The question for ZrGePb2O6 (Amm2) is which biaxial strain in the (100) plane gives a band gap of 2.058 eV within 0.020 eV. Runs with PBEsol in the unnamed code settle it. Runs are possible only at -3.6, -2.4, -1.2 and 0 %, so the answer is limited to these settings.

The first run, at 0 %, gives 2.399 eV.

Run one was made at the edge of the available settings. Its value was too high, which leaves settings on one side only. Setting -2.4 % comes next and gives 2.067 eV.

That meets the target of 2.058 eV within the tolerance. The search ends after two runs.